This report follows a search among 9 crystals of space group Pm that contain oxygen. The target is a volume per atom of 14.25 Å³ within 0.07 Å³, and we calculate each candidate with SevenNet-l3i5 in SevenNet. The table below lists the mean atomic mass of each candidate, which is already known.

| candidate | mean atomic mass (u) |
|---|---|
| Mg2Zn5CdO8 | 38.5 |
| La3YO6 | 60.2 |
| SrCaHf2O4F4 | 52.1 |
| Ta2NbVO10 | 47.6 |
| KLiH2O2 | 13.3 |
| WSnO5 | 54.6 |
| ZrHf2TiO8 | 52.0 |
| LaYAl2O6 | 37.8 |
| Ca2ZrSnO6 | 38.6 |

The choice follows a trend from earlier results for crystals of space group Pm that contain oxygen: where the mean atomic mass is higher, the volume per atom is mostly larger.

1. The search begins with SrCaHf2O4F4. Its volume per atom is 13.03 Å³.
2. We are below the target and move to a higher mean atomic mass: La3YO6, at 60.2 u, yields 15.98 Å³.
3. The linear estimate through the last two points is a mean atomic mass of 55.4 u. The nearest candidate still open is WSnO5, with 54.6 u. The result is 14.32 Å³.

This is the crystal in question, and the search ends after three runs.